## Search over biaxial strain in the (010) plane for a target in-plane stress in ZrHf2TiN4 (Cm)

At which biaxial strain in the (010) plane does ZrHf2TiN4 (Cm) attain an in-plane stress of 6.294 GPa, within 1.000 GPa? The question was addressed by a series of PET-OMAD-S calculations in UPET 0.3.1. Of all conceivable settings, runs are possible only at -3, -1.5, +1.5 and +3 %.

The search was started at -3 %, where a value of -15.939 GPa was obtained. As the result is too low and more stretching needs more tensile stress, the search was moved accordingly. With -1.5 %, -7.277 GPa was obtained. Joining the last two results by a straight line puts the target at roughly +0.9 %. At +1.5 %, the nearest available setting, the result was 6.637 GPa. With this result inside the tolerance, the search was concluded after three runs.